The question is which pressure brings the band gap of TiPbSO2 (P4mm) to 0.59 eV, within 0.07 eV. Runs with PW91 in GPAW are used to find it. Each calculation must use one of the settings 0, 5, 10 and 20 GPa. Settings outside this list are not available.

At 0 GPa, the result is 1.04 eV. The first run was made at an extreme setting. Its result was too high. This left only the settings on one side as candidates. The next choice was 5 GPa, which gave 0.78 eV. A linear estimate from the last two results points to about 8.7 GPa. The run at 10 GPa, the closest available setting, gives 0.45 eV. The target of 0.59 eV lies between the results for 5 GPa and 10 GPa. These two settings are neighbours among those available. Neither result lies within the tolerance. The closer of the two is 10 GPa, with 0.45 eV. A straight line between the two results reaches the target at about 7.9 GPa.